# Biaxial strain in the (0001) plane needed for a given density of Ti3AlC2 (P6_3/mmc)

For Ti3AlC2 (P6_3/mmc), the biaxial strain in the (0001) plane is adjusted until the density comes to 4.23 g/cm³, within 0.01 g/cm³. The density is calculated with PET-MAD-S 1.6 in UPET 0.3.1. Runs are available only at -1, -0.5, 0, +0.5 and +1 %.

The search starts at +0.5 %. The result is 4.19 g/cm³. The last result was too low. The next setting was chosen on the side indicated by a known effect. That effect is that stretching a crystal usually lowers its density. With -0.5 %, the value is 4.25 g/cm³. From a straight line through the last two runs, the target lies at about -0.17 %. At 0 %, the nearest setting, the result is 4.22 g/cm³. This meets the target. At 0 %, the value is 4.22 g/cm³.